Tuning the minimum direct gap of ScAlBi2O6 (P4/mmm) by pressure

This section asks which pressure gives ScAlBi2O6 (P4/mmm) a minimum direct gap of 1.09 eV, within 0.01 eV, and answers it with PBEsol calculations in GPAW. Before these calculations, the structures were relaxed with r2SCAN. Calculations can be done at 0, 4, 8 and 16 GPa and at no other setting.

The first value, obtained at 0 GPa, is 0.98 eV. A value that is too low at the outermost setting leaves a single direction open. The search therefore continues with 4 GPa and obtains 1.02 eV. A straight line through the two latest results crosses the target near 11.0 GPa. The closest available setting is 8 GPa, and it yields 1.05 eV. A straight line through the last two runs reaches the target at about 13.3 GPa. The nearest setting available is 16 GPa, which gives 1.10 eV. This is within the tolerance, and the search ends.